## Crystals that contain arsenic: a search on maximum zone-centre phonon frequency without LO shift

There are 10 crystals that contain arsenic to choose from. We want one whose maximum zone-centre phonon frequency without LO shift is 364.71 cm⁻¹, to within 6.00 cm⁻¹. The maximum zone-centre phonon frequency without LO shift is calculated for each candidate in turn, with the unnamed code at the r2SCAN level. The table below shows the mean nearest-neighbour distance for each candidate. These values come from earlier calculations.

| candidate | structure | mean nearest-neighbour distance (Å) |
|---|---|---|
| Mo2AsP | P-6m2 | 2.48 |
| Ga6Sb2AsP3 | P3m1 | 2.42 |
| K2GeAs2 | Ibam | 2.84 |
| AlGa2In3As6 | P3m1 | 2.52 |
| Al5SbAsP3 | R3m | 2.41 |
| AlIn2Sb2As | P3m1 | 2.64 |
| AlGa2As2P | P3m1 | 2.41 |
| Al5InAs6 | Pmm2 | 2.47 |
| GaAs | NiAs type | 2.67 |
| Al4CdAs4Te | R3m | 2.50 |

The choice is guided by earlier results for crystals that contain arsenic. They show that a larger mean nearest-neighbour distance mostly comes with a lower maximum zone-centre phonon frequency without LO shift.

The search begins with GaAs, which gives 161.25 cm⁻¹. Below target. The next choice is Al5SbAsP3, with a smaller mean nearest-neighbour distance of 2.41 Å. Its result is 454.34 cm⁻¹. A linear estimate from the last two points suggests a mean nearest-neighbour distance near 2.49 Å. The closest remaining crystal is Al4CdAs4Te, at 2.50 Å. The result is 372.34 cm⁻¹. A straight line through the last two points hits the target near a mean nearest-neighbour distance of 2.51 Å. The best remaining match is AlGa2In3As6, at 2.52 Å. Its result is 359.99 cm⁻¹. This is the crystal the search was after. It took four runs to find it.